Finding the pressure that gives V2O3 (corundum) a chosen volume per atom

The goal is a volume per atom of 9.30 Å³ for V2O3 (corundum), with a tolerance of 0.02 Å³. We vary the pressure and calculate each case with PBEsol in the unnamed plane-wave code. Runs can only be made at 0, 0.3, 0.7 and 3 GPa.

At 0 GPa, the starting point, the value comes out as 9.36 Å³. Here the result is too high. Since pressure lowers the volume per atom, we can tell where to look rather than guess. The next run uses 0.3 GPa, and it yields 9.35 Å³. Drawing a straight line through the last two results, we expect the target near 1.80 GPa. We run at 0.7 GPa, the closest setting available, and obtain 9.34 Å³. A linear estimate from the last two runs puts the target at about 2.30 GPa. The closest setting we can use is 3 GPa, and it gives 9.25 Å³. No available setting meets the target. Between the neighbours 0.7 GPa and 3 GPa the result crosses 9.30 Å³, but both miss it by more than the tolerance. The nearer one is 0.7 GPa, which gives 9.34 Å³. Drawing a straight line between them, we would expect the target at about 1.72 GPa.